## Finding the strain along [001] under uniaxial stress that gives Bi4AsIO4 (C2/m) a specified volume per atom

The task is to find the strain along [001] under uniaxial stress at which the volume per atom of Bi4AsIO4 (C2/m) reaches 20.759 Å³, within 0.020 Å³. This is answered by calculations with SevenNet-0 in SevenNet 0.13.0. The settings for which runs can be made are limited to -1.5, -0.75, 0, +0.75 and +1.5 %. Values between or beyond these cannot be calculated.

A first run is made at -0.75 %. It gives 20.470 Å³. With the value too low, the choice of the next setting follows from physics: stretching a crystal usually gives it more volume. The run at 0 % gives 20.566 Å³. A linear estimate from the last two results places the target at about +1.51 %. The closest setting available, +1.5 %, gives 20.759 Å³. With 20.759 Å³ at +1.5 %, the target of 20.759 Å³ is met. In total, three runs were needed.